The question is which of 14 crystals of space group P6/mmm has a density of 8.51 g/cm³, within 0.40 g/cm³. We calculate the density with PBEsol in ABINIT, one candidate at a time.

Here's the mean atomic mass of each candidate, known before we start.

```
candidate	mean atomic mass (u)
WB2	68
ScB2	22
CrB2	25
HfBe2	66
Ge	73
Hf	178
YbSi2	76
Ti	48
Fe2Ge	61
TiB2	23
TlBi2	207
La2O3	65
FeB2	26
MgB2	15
```

So for crystals of space group P6/mmm, the earlier results suggest a rule: when the mean atomic mass is higher, the density is mostly higher too. We use that to pick candidates.

The first candidate is FeB2, which gives 6.09 g/cm³.

We're under the target, so the next candidate should have a higher mean atomic mass. HfBe2 has 66 u, and it comes out at 8.46 g/cm³.

That is within the tolerance, so this crystal is the one we were looking for, found after two runs.